Al3GaCd2S8 (C2), density. Want 3.239 g/cm³, within 0.004 g/cm³. Will scan biaxial strain in the (010) plane. r2SCAN calculations in VASP. The available settings are 0, +1.5, +3 and +4.5 %. Nothing in between can be run.

Initial setting 0 %. Got 3.301 g/cm³.

+3 % is next, because stretching a crystal usually lowers its density and the value so far is too high. It gives 3.238 g/cm³.

This is within the tolerance of the target. The search ends.